### Which biaxial strain in the (0001) plane gives the density we want for LuYO3 (P3m1)

Goal: find the biaxial strain in the (0001) plane that brings the density of LuYO3 (P3m1) to 7.97 g/cm³, give or take 0.01 g/cm³. Method: revTPSS, code: VASP 6.6.1. Only 0, +1.2, +2.4 and +3.6 % are available as settings for a run.

At +1.2 % the result is 7.89 g/cm³. The value so far is too low. Since stretching a crystal usually lowers its density, the next setting to try is 0 %, which gives 7.97 g/cm³. This is close enough to the target of 7.97 g/cm³, and the search stops after two runs.